We have 16 crystals of space group C2/m and want one whose density is 3.17 g/cm³, give or take 0.40 g/cm³. The density is calculated with MACE at the MACE-MPA-0 level, one crystal at a time. We can make use of the mean atomic mass, which is known for every candidate and given in this table.

| candidate | mean atomic mass (u) |
|---|---|
| Mg3ZnCd2O6 | 38 |
| Hf6CN5 | 96 |
| LuAlO3 | 50 |
| Ta3Se4 | 123 |
| Ca6Ge2SO | 43 |
| Na5Li2AgO4 | 25 |
| MnCoNi6 | 58 |
| KHgTe | 122 |
| Ti3VO8 | 27 |
| AlGaCu2O4 | 36 |
| Li2TaBiN4 | 57 |
| Zn6GeO7 | 41 |
| W6C5 | 106 |
| NaTi2BiO6 | 42 |
| TiNbAl6 | 38 |
| Ni3Sn2Sb2 | 94 |

Among crystals of space group C2/m, a higher mean atomic mass has mostly gone with a higher density in earlier results, and this helps us decide what to try next.

First, LuAlO3: the calculation gives 7.27 g/cm³. Since the value is too high, we look for a lower mean atomic mass. Na5Li2AgO4 has 25 u, and its result is 2.79 g/cm³. That is close enough to the target of 3.17 g/cm³, so the search ends with this crystal.